The question here is which of 12 crystals that contain iodine has an elastic constant C33 of 138 GPa, to within 2 GPa. I calculated the elastic constant C33 of the candidates one after another with MACE-MPA-0, using MACE.

From earlier calculations, I compiled the volume per atom of all candidates, as listed below.

```
candidate  structure  volume per atom (Å³)
Ag2ICl          R-3m                25.604
Pt2IN          P-4m2                19.288
Tl2ICl        P4/mmm                41.078
NaNdBiI       P4/mmm                34.792
KAgIBr           R3m                33.758
NaLuBiI       P4/mmm                31.578
K3I2Cl         P-3m1                41.102
CsRbI2          R-3m                55.233
Tl3ICl2        P-6m2                38.391
Na2AgI3        P-3m1                32.772
Cs2GaAuI6     P4/mmm                41.558
Cs2AuAsI6     P4/mmm                42.796
```

I chose candidates using a trend seen in earlier results for crystals that contain iodine: those with a larger volume per atom mostly have a lower elastic constant C33. I began with Cs2AuAsI6 and found an elastic constant C33 of 14 GPa. With the result too low, I selected Pt2IN, which has a smaller volume per atom of 19.288 Å³. It yielded 139 GPa. This agrees with 138 GPa within the tolerance, so no further candidates needed to be examined.